We wish to determine the share of Ti replaced by Si for which TiO2 (P4_2/mnm) has a lattice parameter a of 4.387 Å, allowing a tolerance of 0.020 Å. Each trial is a calculation with MACE-MPA-0+D3(BJ), carried out in MACE 0.3.16. The search is restricted to the settings at which runs can be performed, namely 0, 25, 50, 75 and 100 %.

The calculation at 75 %, our starting point, gives 4.305 Å. Because the value is too low and its dependence on the setting is not yet known, a second run follows at 25 %. It gives 4.490 Å.

From a linear estimate based on the last two runs, the target should be reached at about 53 %. The run at 50 %, the nearest possible setting, gives 4.377 Å. This lies within the tolerance of the target, and the search ends here after three runs.